Question: which of 9 crystals of space group Fm-3m that contain fluorine has a refractive index of 1.496, within 0.005? The refractive index is calculated with r2SCAN in the unnamed code, one candidate at a time.

Below is the band gap for each candidate, taken from earlier calculations.

```
candidate  band gap (eV)
CaSiF6               8.3
Cs2ZrF6              7.9
Cs2PtF6              3.3
K2SiF6               8.6
GeF3                 4.3
K2NaAlF6             8.2
Cs3AlF6              7.4
CaHfF6               8.3
CaTiF6               5.4
```

In crystals of space group Fm-3m that contain fluorine, the refractive index is mostly lower where the band gap is larger. Earlier results show this, and we use it to choose.

First candidate: Cs2ZrF6, giving 1.439. The result is below the target. So the next pick is CaTiF6, with a smaller band gap of 5.4 eV. It gives 1.432. CaTiF6 breaks the rule of thumb. Its result lies further from the target. Other factors besides the band gap matter. The search continues. Since the result is too low, the next candidate has a smaller band gap. This is Cs2PtF6, with 3.3 eV. Its result: 1.495. The tolerance is met, so this is the crystal we wanted.